Strain along [11-20] under uniaxial stress needed for a given band gap in ScIn3O6 (R3)

At which strain along [11-20] under uniaxial stress does ScIn3O6 (R3) reach a band gap of 2.177 eV, within 0.005 eV? Runs with LDA in GPAW answer this. Only -2, -1, 0, +1 and +2 % are open for calculation.

First run at 0 % gives 2.259 eV.

Above target. One run does not show which way to go, so +2 % is tried next: 2.179 eV.

This is within tolerance of the target, so the search ends.